### Strain along [100] under uniaxial stress required for a target transverse strain in Zr2HfNbO8 (Pmm2)

Zr2HfNbO8 (Pmm2): the strain along [100] under uniaxial stress is sought at which the transverse strain equals 1.1 % within 0.1 %. Runs use PBEsol in Quantum ESPRESSO 7.5. Runs are available only at -3, -1.5, +1.5 and +3 %.

Starting at +3 %, the calculation gives −0.9 %. Current result: too low. Because a crystal that is stretched in one direction usually shrinks across it, the search moves to −1.5 %. Result: 0.5 %.

A straight line through the last two runs reaches the target at about −3.4 %. The nearest available setting, −3 %, gives 1.1 %. This meets the target of 1.1 % within tolerance, so no further runs are needed.